### Locating the pressure that yields a desired lattice parameter a for Li2CN2 (I4/mmm)

We determine the pressure at which Li2CN2 (I4/mmm) attains a lattice parameter a of 3.51 Å to within 0.01 Å, using PW91 in VASP. Runs can be carried out only at 0, 3, 6 and 9 GPa, with no intermediate settings.

We start at 3 GPa and obtain 3.59 Å.

6 GPa is chosen next because the value is too high and pressure usually shortens the lattice parameters. This run gives 3.51 Å.

The result is close enough to the target of 3.51 Å, so no further runs are needed.